Calculations with PBE+D3(BJ) in VASP determine the pressure that brings the minimum direct gap of MgCl2 (R-3m) to 5.655 eV within 0.009 eV. Only the settings 0, 1, 2 and 4 GPa are available for runs.

At 0 GPa the value is 5.583 eV.

1 GPa is tried next, as the first run, made at the outermost setting, came out too low and left settings on one side only. Result: 5.608 eV.

A straight line through the last two results points to about 2.9 GPa. The nearest setting, 2 GPa, gives 5.654 eV.

That matches 5.655 eV within tolerance, and the search stops here, after three runs.